## SiGe (P6_3mc): density controlled by biaxial strain in the (10-10) plane

We look for the biaxial strain in the (10-10) plane that brings the density of SiGe (P6_3mc) to 3.85 g/cm³, within 0.01 g/cm³, using HSE06 calculations in the unnamed plane-wave code. Runs are possible only at the following settings: -0.5, 0, +0.5 and +1 %.

Starting at -0.5 %, the result is 3.94 g/cm³. +0.5 % is chosen next, because the value is too high and stretching a crystal usually lowers its density. It gives 3.88 g/cm³. A straight line through the last two runs reaches the target at about +1.00 %. The nearest available setting is +1 %, which gives 3.85 g/cm³. That is within the tolerance. The search stops here, after three runs.

In order, the runs were as follows.

```
strain (%)  density (g/cm³)
-0.5                   3.94
0.5                    3.88
1                      3.85
```